Which pressure brings the lattice parameter c of Cu2HgSiS4 (I-42m) to 10.206 Å, within 0.020 Å, can be answered with HSE06 calculations in VASP, and that is what was done here. Keep in mind that the available settings are limited to 0, 2, 4, 6 and 8 GPa.

Starting at 0 GPa, the calculation yields 10.424 Å. Because pressure usually shortens the lattice parameters, a result that is too high points toward 2 GPa. Running that setting gives 10.314 Å. Drawing a straight line through the two most recent points puts the target near 4.0 GPa, so the next run is at 4 GPa, the closest setting available, and it yields 10.209 Å. That falls within the tolerance, so no further runs are needed.